For InAs (zinc blende), I searched for the share of As replaced by P that brings the density to 5.154 g/cm³ ± 0.040 g/cm³. All runs used r2SCAN in the unnamed code. The available settings are limited to 0, 25, 50, 75 and 100 %, and I have no runs at any other value.

Starting point: 25 %, result 5.343 g/cm³.
The value is above the target. To find the direction, I tried 50 %, which gave 5.143 g/cm³.
The result lies within the tolerance of the target, so no further runs are needed.
I estimate by interpolation that exactly 5.154 g/cm³ is reached at about 48.6 %.